## Finding the biaxial strain in the (001) plane that gives Ba2TaAlO6 (P4/mmm) the wanted strain normal to the plane

Which biaxial strain in the (001) plane gives Ba2TaAlO6 (P4/mmm) a strain normal to the plane of 2.097 %, within 0.200 %? Calculations with PBEsol in VASP settle this. We can run the calculations only at -2, -1, +1 and +2 %.

At +1 %, the first calculation yields −0.855 %.

With the value too low, we turn to −2 %, because a crystal that is stretched in a plane usually gets thinner across it. This run gives 1.970 %.

This meets the target of 2.097 % within the tolerance, which ends the search after two runs.